Using PET-OMAD-S in UPET, I vary the strain along [010] under uniaxial stress until the transverse strain of Zr3Ti3C2N4 (Pmm2) is 0.445 % to within 0.040 %. My runs have to be done at one of -2.4, -1.2, +1.2 and +2.4 %.

I started at +2.4 % and got -0.391 %. So far the result is too low. I know that a crystal that is stretched in one direction usually shrinks across it, so the next setting to try was +1.2 %. It gave -0.200 %. By a straight line through the last two results, the target lies at about -2.9 %. I ran the nearest setting, -2.4 %, and got 0.433 %. This is within tolerance, so the search ends after three runs.